A crystal with the wanted heat capacity at 300 K among crystals of space group Cmcm

Target: a heat capacity at 300 K of 22.4 J/(K·mol of atoms), within 0.2 J/(K·mol of atoms), for one of 10 crystals of space group Cmcm. Calculations are done one at a time with r2SCAN in VASP.

Known volume per atom values for the candidates, from earlier calculations:

```
candidate  volume per atom (Å³)
NbSi                     15.316
VInO4                    13.608
VAlO4                    10.767
ZrSi                     17.616
ScVO4                    13.095
VGaO4                    11.525
Si                       21.648
Sn                       38.108
TiSi                     14.772
HfSi                     16.832
```

Earlier results for crystals of space group Cmcm show that those with a larger volume per atom mostly have a higher heat capacity at 300 K. This guides the choice.

1. Run 1 is TiSi. Result: 21.4 J/(K·mol of atoms).
2. The result is below target. Next comes ZrSi, whose volume per atom is larger at 17.616 Å³, and it gives 22.3 J/(K·mol of atoms).

ZrSi meets the target with 22.3 J/(K·mol of atoms), after two runs.